# Target maximum zone-centre phonon frequency without LO shift of AlGaCu2O4 (P-3m1) and the corresponding biaxial strain in the (10-10) plane

This memo sets out a search for the biaxial strain in the (10-10) plane giving AlGaCu2O4 (P-3m1) a maximum zone-centre phonon frequency without LO shift of 648.61 cm⁻¹ within 4.00 cm⁻¹, using MACE-MPA-0 calculations in MACE 0.3.16. Only the settings 0, +1.2, +2.4 and +3.6 % are available for calculation.

Starting at 0 %, the value obtained is 723.65 cm⁻¹. Because the first setting was at the edge of the range and its value was too high, the remaining settings all lie in one direction. +1.2 % follows and returns 696.57 cm⁻¹. The last two runs, joined by a straight line, point to about +3.3 %. The run at +3.6 %, the nearest available, gives 650.11 cm⁻¹. That is within tolerance. The required setting is +3.6 %, giving 650.11 cm⁻¹ against a target of 648.61 cm⁻¹, found in three runs.